This section locates, by rev-vdW-DF2 calculations in VASP, the biaxial strain in the (010) plane for which the volume per atom of AgAuS2 (C2/m) equals 21.009 Å³ within 0.040 Å³. Calculations are available only at 0, +0.75, +1.5 and +2.25 %.

The calculation at 0 %, the starting point, gives 20.298 Å³. It is known that stretching a crystal usually gives it more volume. As the result was too low, the search moved to +1.5 % and obtained 20.762 Å³. The linear estimate from the last two runs places the target near +2.30 %. We run at +2.25 %, the closest available setting, and obtain 21.002 Å³. The target of 21.009 Å³ is thus met within the tolerance, and the search stops here.